## Band gap of GaSb (wurtzite) as a function of thickness of a film with (10-10) faces: locating a target value

The aim is to find the thickness of a film with (10-10) faces at which the band gap of GaSb (wurtzite) reaches 0.404 eV, to within 0.007 eV. This is answered with PBE calculations in VASP 6.6.1. The set of permitted settings is limited to 3.8, 7.6, 11.4 and 15.2 Å, and any run must use one of these.

A first calculation at 15.2 Å returns 0.383 eV.

Next is 11.4 Å, which gives 0.400 eV. It was chosen because the first run, at an extreme of the range, gave a value below the target, so only one side of the range was left to search.

This falls within tolerance, so the search is complete after two runs.